The goal is a lattice parameter c of 5.398 Å for LiFeAgTe2 (C2/m), give or take 0.010 Å. The question is what pressure gets there. We use MACE-MPA-0 calculations in MACE 0.3.16 to find out. Runs were possible at a fixed set of settings only. These were 0, 1.5, 3 and 6 GPa.

The first run is at 3 GPa. It gives 5.468 Å. It is known that pressure usually shortens the lattice parameters. With the value too high, the search turns to 6 GPa. The result there is 5.394 Å. That is within the tolerance, and the search ends. An interpolation between the runs puts the exact value of 5.398 Å at about 5.84 GPa.